We search for the biaxial strain in the (001) plane that brings the volume per atom of CaPd2As2 (I4/mmm) to 19.306 Å³, with a tolerance of 0.050 Å³. Each run uses PET-OMat-S in UPET. The calculations can be set up for the following settings and no others: -4.5, -3, -1.5 and 0 %.

We start at 0 % and obtain 19.472 Å³. It is known that stretching a crystal usually gives it more volume. The value so far is too high, so the next run uses -1.5 %, with a result of 19.215 Å³. The search ends without a setting inside the tolerance. The results for -1.5 % and 0 %, which are neighbours, enclose the target of 19.306 Å³. Of these, -1.5 % comes closest with 19.215 Å³. Drawing a straight line between them gives about -1.0 % for the target.